We searched for the biaxial strain in the (0001) plane at which Al5InSb6 (P31m) had a volume per atom of 30.4 Å³, allowing a deviation of 0.1 Å³. All runs used PBE in CP2K 2026.2. We restricted ourselves to -2, -1, 0, +1 and +2 %, because no calculations could be carried out at any other setting.

We began with a run at −1 %, which gave 30.8 Å³.

We were too high at this stage. Since stretching a crystal usually gives it more volume, we moved to −2 %, on the side that should correct this. That run gave 30.3 Å³.

This was within the tolerance, so the search stopped here.

If we interpolated between our runs, exactly 30.4 Å³ would come at about −1.80 %.